At which strain along [001] under uniaxial stress does the lattice thermal conductivity at 300 K of GaAs (zinc blende) reach 34.0 W/(m K), within 0.1 W/(m K)? I answer this with PET-OMAD-S+D3(BJ) calculations in UPET. My calculations cover -1.5, 0, +1.5 and +3 % and nothing else.

The first run, at 0 %, gives 34.6 W/(m K). The result lies above the target, but the direction is not yet clear from one run, so I try +1.5 %. That gives 34.0 W/(m K). That is close enough to the target of 34.0 W/(m K), and the search ends here.